# Searching crystals of space group P-6m2 that contain fluorine for a target density

This section searches 10 crystals of space group P-6m2 that contain fluorine for a density of 3.1 g/cm³, with a tolerance of 0.1 g/cm³. Each candidate is calculated in turn with PET-MAD-S 1.6 using UPET. The mean atomic mass of each candidate is already known and is listed below.

| candidate | mean atomic mass (u) |
|---|---|
| SnSbF | 86.49 |
| Mg2MoN2F | 31.93 |
| KSrCO3F | 29.39 |
| HfGaP2F | 65.83 |
| Mg2MoAs2F | 52.23 |
| SnPF | 56.23 |
| Mg2MoP2F | 37.58 |
| MgCdPF | 46.67 |
| Li2CuAgF4 | 32.66 |
| Sc2Cl3F3 | 31.66 |

Among crystals of space group P-6m2 that contain fluorine, a higher mean atomic mass mostly goes with a higher density, according to earlier results. The search makes use of this.

For SnPF, the first candidate, the calculation gives 5.6 g/cm³.

Too high a value calls for a lower mean atomic mass, so KSrCO3F (29.39 u) follows. It gives 3.1 g/cm³.

This crystal matches the target 3.1 g/cm³, so the search stops here after two runs.